At which biaxial strain in the (11-20) plane does the band gap of MgCO3 (R-3c) come to 4.897 eV, within 0.009 eV? Calculations with PBE, carried out in CP2K, are used to answer this. The settings for which runs can be made are limited to -1.5, 0, +1.5 and +3 %. Values between or beyond these cannot be calculated.

At 0 %, the first calculation yields 4.953 eV.

This value is too high. Since a single run does not show in which direction to move, a second run is made at +1.5 %. It gives 4.894 eV.

This lies within the tolerance of the target value, and no further runs are needed.